Question: at which pressure does the lattice parameter b of Na3ScAs2 (Cmmm) reach 10.4576 Å, within 0.0400 Å? The answer is obtained from PBEsol calculations in the unnamed plane-wave code. Calculations are available only at 0, 2, 4 and 8 GPa.

The first run, at 0 GPa, gives 11.2725 Å. It is known that pressure usually shortens the lattice parameters. As the value so far is too high, the search continued with 4 GPa. The result was 10.7914 Å.

A straight line through the last two results puts the target near 6.8 GPa. At 8 GPa, the nearest setting available, the value is 10.4743 Å. The deviation from the target 10.4576 Å is within the tolerance, so the search stops here.

Complete list of runs, in order of execution:

| pressure (GPa) | b (Å) |
|---|---|
| 0 | 11.2725 |
| 4 | 10.7914 |
| 8 | 10.4743 |